The task: find the pressure at which ScAlN2 (P3m1) has a volume per atom of 11.952 Å³, to within 0.030 Å³. Each run is a PBE calculation in VASP 6.6.1. Only the settings 0, 3, 6 and 9 GPa are available for runs.

Start with 0 GPa: the result is 12.582 Å³. So far the result is too high. We know that pressure lowers the volume per atom, so we move to 6 GPa and get 12.134 Å³. From the last two runs, a linear estimate puts the target at about 8.4 GPa. At 9 GPa, the nearest available setting, the result is 11.932 Å³. The result is within the tolerance, so no more runs are needed. The search took three runs.